**Selecting a crystal from crystals of space group Cmmm by its maximum zone-centre phonon frequency without LO shift**

Which of 11 crystals of space group Cmmm has a maximum zone-centre phonon frequency without LO shift of 767.36 cm⁻¹, within 20.00 cm⁻¹? The maximum zone-centre phonon frequency without LO shift is calculated for one candidate at a time with PET-OMat-S in UPET 0.3.1. For each candidate, the mean nearest-neighbour distance is already known from previous calculations and is listed below.

```
candidate    mean nearest-neighbour distance (Å)
TaCo2Mo                                     2.66
Sc2InBN4                                    2.04
NbAl3                                       2.73
TiVO4                                       1.96
TaAg                                        2.76
ZrTi2Si2Ge                                  2.62
Pd2Ir                                       2.72
Al6CuPt3Rh2                                 2.64
Al3Sn                                       3.02
AlNiCu2                                     2.55
MoSnO4                                      2.05
```

The choice of candidates is guided by earlier results for crystals of space group Cmmm: there, a larger mean nearest-neighbour distance mostly comes with a lower maximum zone-centre phonon frequency without LO shift. The first candidate is Sc2InBN4, with a calculated maximum zone-centre phonon frequency without LO shift of 680.09 cm⁻¹. Since the value is too low, a candidate with a smaller mean nearest-neighbour distance is chosen next. This is TiVO4, whose mean nearest-neighbour distance is 1.96 Å, and its result is 763.83 cm⁻¹. That meets the target of 767.36 cm⁻¹ within the tolerance, and the search stops after two runs.